**Screening of crystals of 5 elements for a target effective electron mass**

It is to be found which of 15 crystals of 5 elements reaches an effective electron mass of 0.369 mₑ to within 0.020 mₑ. For this, PBEsol calculations in VASP are run on one candidate at a time.

Below, the candidates are listed together with their band gap, known from earlier calculations.

| candidate | structure | band gap (eV) |
|---|---|---|
| ZrHfSnPbO6 | Imm2 | 1.504 |
| BaSr2CaSb2O | I4mm | 0.790 |
| BaSrHfTiO6 | Pmmm | 2.349 |
| Mg2Zn2SiGeO8 | Imm2 | 2.434 |
| YAl2Ga4InN8 | Cm | 1.637 |
| KSrHfBiO6 | F-43m | 1.538 |
| RbZnH2I3O | Cc | 2.813 |
| LaLu5ScAlO12 | Cm | 3.800 |
| Cs2Pb2IBr2Cl3 | Pmm2 | 1.521 |
| Mg2Ge2SbAs2P | C2 | 0.646 |
| YSc3Ga3In2N9 | P31m | 1.793 |
| Sr3CaHf2Sn2O12 | P-4 | 4.110 |
| Sr2Cu2SeSF2 | P4mm | 1.489 |
| KBe2BCl2O3 | R32 | 5.654 |
| KH2Br2ClO | Pc | 2.336 |

In choosing candidates, use is made of earlier results for crystals of 5 elements, in which a larger effective electron mass was mostly found where the band gap was larger. A first calculation was made for Sr2Cu2SeSF2, giving 0.284 mₑ. To bring the result up, a candidate with a larger band gap is needed. The next calculation is for YSc3Ga3In2N9, with a band gap of 1.793 eV, and gives 0.563 mₑ. A straight line through the last two results puts the target at a band gap of about 1.582 eV. Of the remaining candidates, KSrHfBiO6 comes nearest (1.538 eV), and it gave 0.356 mₑ. The result matches the target, 0.369 mₑ, and this crystal is accepted. The search is completed after three runs.